Search for Li3Ti8O16 (P-4m2): at what strain along [001] under uniaxial stress is the volume per atom equal to 11.33 Å³, within 0.01 Å³? Each run is a CHGNet 0.3.0 calculation in the chgnet package. Runs are available only at -1.5, 0, +1.5 and +3 %.

At -1.5 %, the first run gives 11.21 Å³.

The value is too low, and stretching a crystal usually gives it more volume. So 0 % comes next. It gives 11.24 Å³.

That step was too small. The next run goes further, to +1.5 %. It gives 11.28 Å³.

The last two runs, joined by a straight line, point to about +3.4 %. The closest available setting is +3 %, which gives 11.33 Å³.

That is close enough to 11.33 Å³. Search done after four runs.